# Selecting from crystals that contain potassium by mean nearest-neighbour distance

Which of 12 crystals that contain potassium reaches a mean nearest-neighbour distance of 2.84 Å, within 0.08 Å? Each candidate is calculated in turn with PET-OMAD-S in UPET. For all candidates, the mean atomic mass is known in advance:

\begin{tabular}{lrr}
\hline
candidate & structure & mean atomic mass (u) \\
\hline
Cs3KCl4 & Pm-3m & 72 \\
K2Ba3Sr2Ca & R3m & 88 \\
K2InBiI6 & Fm-3m & 116 \\
KLaTi2O6 & P4/mmm & 37 \\
K2SiF6 & Fm-3m & 24 \\
K2HI & P4/mmm & 52 \\
RbKBrF & Pmmm & 56 \\
K2As4S7 & C2/c & 46 \\
K3Ba & Fm-3m & 64 \\
KAg & P4/mmm & 73 \\
KHgAs & P6\_3/mmc & 105 \\
K2PdBr4 & P4/mmm & 72 \\
\hline
\end{tabular}

For crystals that contain potassium, earlier results show that a higher mean atomic mass mostly goes with a larger mean nearest-neighbour distance, and this guides the choice.

The search starts with K2HI, which gives 3.33 Å. Since the result lies above the target, the next candidate should have a lower mean atomic mass. The choice is KLaTi2O6 (37 u), giving 2.10 Å. A straight line through the last two results puts the target at a mean atomic mass of about 46 u. Of the crystals left, K2As4S7 comes nearest, at 46 u, and gives 2.40 Å. The results so far, together with the rule that guided the search, place the mean atomic mass of the wanted crystal between 46 u and 52 u, yet no untried candidate falls in that interval. The closest result, 2.40 Å, belongs to K2As4S7, and the search ends here after three runs.